**Identifying a crystal with a specified minimum direct gap among crystals of two elements**

The aim is to find which of 10 crystals of two elements has a minimum direct gap of 2.449 eV, within 0.080 eV. The minimum direct gap is calculated for one candidate at a time with HSEsol in VASP. All structures used here had previously been relaxed with r2SCAN+D3(BJ). The mean atomic mass of each candidate is already known and is listed below.

```
candidate  structure  mean atomic mass (u)
GaS             C2/m                  50.9
V2O5          P2_1/m                  26.0
Sb2S3           R-3m                  67.9
GaTe            C2/m                  98.7
WSe2        P6_3/mmc                 113.9
SiP             R-3m                  29.5
PCl5          P4/nmm                  34.7
GaSe            C2/m                  74.3
RuO4            C2/c                  33.0
CuF2            Pbca                  33.8
```

The choice was guided by earlier results for crystals of two elements, in which a higher mean atomic mass mostly comes with a smaller minimum direct gap. The first calculation is for GaSe and gives 2.018 eV. Too low a value calls for a lower mean atomic mass. The next candidate, Sb2S3 with 67.9 u, gives 0.691 eV. The result for Sb2S3 moved away from the target, against the rule of thumb. The mean atomic mass therefore does not determine the result alone. Because the result is too low, V2O5 is calculated next, as its mean atomic mass of 26.0 u is lower. It gives 3.156 eV. From the last two results, a linear estimate gives roughly 38.0 u for the mean atomic mass. The candidate left that comes nearest is PCl5 (34.7 u). It gives 2.473 eV. With this result the search is complete: this crystal is the one required.